Using HSE06@PBE in GPAW 26.7.0, we calculate the ionisation energy of 10 films with (100) faces that contain phosphorus in sequence until one reaches 6.10 eV within 0.06 eV. Before the calculations, each crystal structure was relaxed with PBE.

Earlier calculations give the band gap of each candidate:

| candidate | crystal structure | film | band gap (eV) |
|---|---|---|---|
| GaInAsP(100) | Pmn2_1 | 6.2 Å | 1.15 |
| Ga2InAsP2(100) | Imm2 | 6.1 Å | 1.14 |
| Al5As4P(100) | Imm2 | 8.0 Å | 1.93 |
| Al2GaP2N(100) | I-4m2 | 5.5 Å | 0.93 |
| Ga4AsP2N(100) | – | 8 Å, N at the surface | 2.07 |
| GaPSe4(100) | I-4 | 9.0 Å | 2.10 |
| Li3PS4(100) | I-42m | 14.0 Å | 3.12 |
| Ga2AsP(100) | Pmn2_1 | 4.0 Å | 2.62 |
| Sr2ZnCdP2F2(100) | – | 8 Å, Cd at the surface | 1.09 |
| LiP5(100) | Pna2_1 | 15.7 Å | 1.44 |

Prior data on films with (100) faces that contain phosphorus link a larger band gap with a higher ionisation energy in most cases. This relation directs the search.

The first candidate is Ga2InAsP2(100), with an ionisation energy of 5.56 eV.

To raise the result, the search moves to a larger band gap with LiP5(100) (1.44 eV), which gives 4.90 eV.

The rule of thumb fails for LiP5(100), whose result moved away from the target. The band gap alone does not decide the outcome. Since the value lies below the target, we choose Ga2AsP(100), a crystal with a larger band gap (2.62 eV). It returns 6.09 eV.

After three runs, this crystal is identified as the one sought.